This entry determines the pressure at which SiO2 (P3_121) attains a minimum direct gap of 6.58 eV, within a tolerance of 0.02 eV. The calculations use WC and were run in ABINIT. The crystal structures had previously been relaxed with LDA, and these calculations were made on the relaxed structures. Only the settings 0, 3, 6, 9 and 12 GPa are accessible to calculation.

The first run, at 0 GPa, gives 6.23 eV.

The next run uses 3 GPa and gives 6.34 eV. It was chosen because the first run, at a setting at one end of the range, had given a value that was too low, which left only settings on one side.

On a linear estimate from the preceding two runs, the target should be met near 9.5 GPa. The next run is at 9 GPa, the nearest setting available, and gives 6.51 eV.

A linear estimate from the last two results places the target near 11.5 GPa. The run is therefore made at 12 GPa, the closest setting available, and yields 6.59 eV.

It agrees with the target of 6.58 eV within the tolerance, which concludes the search.